We want to find the pressure at which GaP (zinc blende) has a minimum direct gap of 2.01 eV, give or take 0.01 eV. To get there we run vdW-DF2 calculations in SIESTA. One thing to keep in mind is that the structures were relaxed with PBEsol before these calculations were done. The settings we can run are 0, 0.5, 1 and 1.5 GPa, and those are the only ones available to us.

We begin at 0.5 GPa, which gives 1.90 eV. The result is too low, and we need a second point to know which way to move. At 1.5 GPa we get 2.01 eV. This result is close enough to the target of 2.01 eV, which ends the search.